There are 10 sheets that contain titanium to choose from. We want one with a maximum atomic spin moment of 2.226 μB, give or take 0.100 μB. We calculate one candidate at a time with rev-vdW-DF2 in VASP 6.6.1.

The table below lists the mean nearest-neighbour distance of each candidate. These values come from earlier calculations.

```
candidate          form  mean nearest-neighbour distance (Å)
TiMnS2Br2      2 layers                                2.462
TiCrTe4        2 layers                                2.712
TiMnSe3        2 layers                                2.536
TiCrCl6        2 layers                                2.369
TiFeCl6    single layer                                2.374
TiCrS4         2 layers                                2.355
TiMnI6         2 layers                                2.766
TiNiCl6    single layer                                2.355
TiCl3      single layer                                2.414
TiNiBr2O2  single layer                                2.144
```

I used a trend from earlier results for sheets that contain titanium. In these, a larger mean nearest-neighbour distance mostly comes with a larger maximum atomic spin moment.

Our first candidate is TiMnI6, with a calculated maximum atomic spin moment of 4.203 μB.

Since the result is too high, we look for a smaller mean nearest-neighbour distance. TiMnS2Br2 has 2.462 Å. Its result is 3.585 μB.

That value is too high. We move to a smaller mean nearest-neighbour distance and take TiCrS4, whose mean nearest-neighbour distance is 2.355 Å. The result is 2.176 μB.

This is within the tolerance. So this crystal is the one, found after three runs.